Searching films with (11-20) faces for a given surface energy

Which of the 15 films with (11-20) faces has a surface energy of 0.447 J/m², give or take 0.050 J/m²? I checked one candidate at a time with MACE-MPA-0+D3(BJ) calculations in MACE. From calculations done before, the mean nearest-neighbour distance of each candidate is as follows:

```
candidate         crystal structure   film  mean nearest-neighbour distance (Å)
Al2CS(11-20)                   P3m1  3.5 Å                               1.9867
Al2CO(11-20)                  P-6m2  8.6 Å                               1.9390
ScInN2(11-20)                  P3m1  7.1 Å                               2.0553
Ga4CdSb4S(11-20)                R3m  6.4 Å                               2.5508
AlP(11-20)                 wurtzite  9.6 Å                               2.3223
ZnHgS2(11-20)                   R3m  4.0 Å                               2.3409
MgO(11-20)                 wurtzite  9.9 Å                               1.9455
Al2GaSb3(11-20)                P3m1  8.8 Å                               2.6446
AlInCdO4(11-20)                 R3m  8.4 Å                               1.9771
GaP(11-20)                 wurtzite  5.8 Å                               2.3263
BeSnAs2(11-20)                  R3m  8.0 Å                               2.3510
MgHgTeSe(11-20)                 R3m  9.0 Å                               2.6484
Li2TaSbO6(11-20)                R-3  5.2 Å                               1.9253
MgZnO2(11-20)                  R-3m  4.6 Å                               2.0835
InP(11-20)                 wurtzite  6.3 Å                               2.5312
```

To choose, I relied on what earlier results show for films with (11-20) faces: where the mean nearest-neighbour distance is larger, the surface energy is mostly lower. Starting with AlInCdO4(11-20), I got a surface energy of 1.118 J/m². With the result too high, AlP(11-20) came next because of its larger mean nearest-neighbour distance (2.3223 Å). It gave 1.048 J/m². Since the result was too high, I moved to a crystal with a larger mean nearest-neighbour distance, Al2GaSb3(11-20) (2.6446 Å), and got 0.697 J/m². That is too high, so the next candidate needed a larger mean nearest-neighbour distance: MgHgTeSe(11-20), with 2.6484 Å. It gave 0.339 J/m². The search has come to an end without a match. Going by the results so far and the rule that guided the search, the crystal we want should have a mean nearest-neighbour distance between 2.6446 Å and 2.6484 Å, but none of the untried candidates falls in that range. The closest I got was MgHgTeSe(11-20), at 0.339 J/m².